## The pressure at which Zr2HfNbO8 (R-3m) reaches a chosen lattice parameter a

The question is which pressure gives Zr2HfNbO8 (R-3m) a lattice parameter a of 3.5423 Å, to within 0.0020 Å, and it is answered by r2SCAN+rVV10 calculations in VASP. Here the available settings are 0, 2.5, 5 and 7.5 GPa, and results exist for no others.

A first calculation at 2.5 GPa yields 3.5524 Å. We know that pressure usually shortens the lattice parameters. With the value so far too high, this tells us to continue with 5 GPa, and that run yields 3.5423 Å. Since this lies within the tolerance of the target value, we stop here, having made two runs in total.